### Pressure as a control on the change in volume per atom of VW4Si10 (I4/mmm)

We ask at which pressure the change in volume per atom of VW4Si10 (I4/mmm) reaches -0.9 %, within 0.1 %, and answer this with PBE calculations in Quantum ESPRESSO. Calculations are available only at the following settings: 2, 4, 6 and 8 GPa.

We begin at 6 GPa, where the calculation yields -2.7 %. This is too low, and a single run does not show which way to go, so a second run is made at 2 GPa. It gives -0.9 %. This meets the target of -0.9 % within the tolerance, which concludes the search after two runs.